Among 13 crystals that contain antimony, I looked for one with a band gap of 0.88 eV to within 0.05 eV. The calculations were done with r2SCAN+D4 in VASP 6.6.1, one candidate at a time. The relaxation of the structures was done separately, with r2SCAN, before these calculations. The mean atomic mass of each candidate is already known and is listed below.

| candidate | mean atomic mass (u) |
|---|---|
| AlGa2Sb3 (C2/m) | 89 |
| Ga3SbAs2 (Cm) | 80 |
| AlIn2Sb3 (C222) | 104 |
| Ga3Sb2As (I-4m2) | 88 |
| Cd4Sb2Se (P-6m2) | 110 |
| GaIn3Sb4 (R3m) | 113 |
| Al2InSb3 (I-4m2) | 89 |
| Al2SbAs (R3m) | 63 |
| Ga4SbAsP2 (Amm2) | 67 |
| Al3SbAs2 (Cm) | 59 |
| Ga3In5Sb5P3 (Pm) | 93 |
| GaIn5Sb6 (P3m1) | 115 |
| Ga5Sb4P (P4/mmm) | 87 |

Earlier results for crystals that contain antimony show that those with a higher mean atomic mass mostly have a smaller band gap, so I used that to guide the choice.

Starting with Ga3Sb2As, the result was 0.28 eV. That is too low, so the next candidate has a lower mean atomic mass: Ga4SbAsP2, with 67 u. It gave 0.43 eV. The value is too low, so the next choice was Al3SbAs2, whose mean atomic mass is lower at 59 u. It came out at 1.33 eV. The linear estimate from the last two results is a mean atomic mass of about 63 u. The remaining candidate nearest to that is Al2SbAs, at 63 u, and it gave 0.89 eV. Since that is close enough to 0.88 eV, this crystal is the one the search was meant to find, and the search ends after four runs.